# Transverse speed of sound across crystals that contain aluminium

Target: a transverse speed of sound of 4.090 km/s, within 0.200 km/s. The candidates are 16 crystals that contain aluminium. We run PET-MAD-S 1.6 calculations in UPET, one crystal after another.

Earlier calculations give the volume per atom of each candidate. The table below lists them.

| candidate | volume per atom (Å³) |
|---|---|
| AlInAg2Te4 (I-4) | 32.33 |
| AlGa3Sb2As2 (Pmm2) | 25.84 |
| Mg6AlB3S12 (Pm) | 18.98 |
| Al2Ga2InN5 (Imm2) | 11.74 |
| Al4BiSb3 (Pmm2) | 30.21 |
| AlB3SbP3 (Amm2) | 15.17 |
| Li2Al3Ag3 (Pmmm) | 15.75 |
| ScAl3C3 (P6_3/mmc) | 11.62 |
| Sc4AlGa3N8 (P-4) | 12.72 |
| Al2In4As5P (P3m1) | 26.07 |
| CsAlH4 (Pnma) | 19.55 |
| Al3Ga2In5Sb6As4 (Pm) | 29.36 |
| TiAl5 (P-3m1) | 16.18 |
| Hf3TiAl2C2 (P-3m1) | 15.76 |
| ScAl2GaN4 (P4mm) | 9.38 |
| Al3PN2 (P3m1) | 13.17 |

Among crystals that contain aluminium, a larger volume per atom mostly goes with a lower transverse speed of sound. This comes from earlier results. It helps us pick the next candidate.

First up is Li2Al3Ag3, with a transverse speed of sound of 2.271 km/s. This is too low. So we pick a crystal with a smaller volume per atom: ScAl2GaN4, at 9.38 Å³. It gives 5.878 km/s. A straight line through the last two points hits the target near a volume per atom of 12.54 Å³. The best remaining match is Sc4AlGa3N8, at 12.72 Å³. Its result is 3.811 km/s. The last two results suggest, by a straight line, a volume per atom of about 12.27 Å³. Among those left, Al2Ga2InN5 is nearest with 11.74 Å³. It yields 4.373 km/s. Result: no match found. The search rule and the data so far put the volume per atom of the wanted crystal between 11.74 Å³ and 12.72 Å³. Every remaining candidate falls outside that range. Closest result: Sc4AlGa3N8, 3.811 km/s.